Target: a minimum direct gap of 5.74 eV for C (diamond), within 0.01 eV. Setting to vary: pressure. Each value is calculated with WC in GPAW 26.7.0. Before these calculations, the structures had been relaxed with PBEsol. The available settings are 0, 4, 8, 12 and 16 GPa. No other values can be run.

At 0 GPa, the first run gives 5.64 eV.

As the first run was made at an end of the range and fell short, there is just one direction left to explore. Trying 4 GPa gives 5.67 eV.

Draw a straight line through the last two points. It hits the target near 13.3 GPa. The next run is at 12 GPa and gives 5.71 eV.

From the last two runs, a linear estimate gives about 18.0 GPa. The closest setting we can use is 16 GPa. This gives 5.74 eV.

That is close enough to 5.74 eV. We stop here.